Using GPAW with PBE, we look for the biaxial strain in the (111) plane at which the density of states near the Fermi level of Fe7Ni (Im-3m) comes to 0.968 states/eV per atom, to within 0.006 states/eV per atom. At settings other than -1.6, -0.8, 0, +0.8 and +1.6 %, no runs can be done.

First run: +1.6 %, giving 0.886 states/eV per atom. With the first run at a limit of the range and its value too low, the remaining choices all lie on one side. The run at +0.8 % yields 0.929 states/eV per atom.

By a linear estimate, the target lies at about +0.07 %. Running at the nearest setting, 0 %, yields 0.971 states/eV per atom. The target of 0.968 states/eV per atom is met within the tolerance, and the search is complete after three runs.